The question is at which biaxial strain in the (001) plane the strain normal to the plane of Mg2GeO4 (I-42d) reaches −3.963 %, within 0.400 %. I answered it with rigid-ion Morse calculations in LAMMPS 22 Jul 2025. Runs are restricted to the following settings: -3, -1.5, +1.5 and +3 %.

A first calculation at −1.5 % returns 2.067 %. So far the value is too high. The next setting follows from the fact that a crystal that is stretched in a plane usually gets thinner across it, which points to +1.5 %. Its result is −2.036 %. The straight line through the two most recent points crosses the target at about +2.9 %. Running at +3 %, the nearest option, gives −4.001 %. This is close enough to −3.963 %, and the search ends after three runs.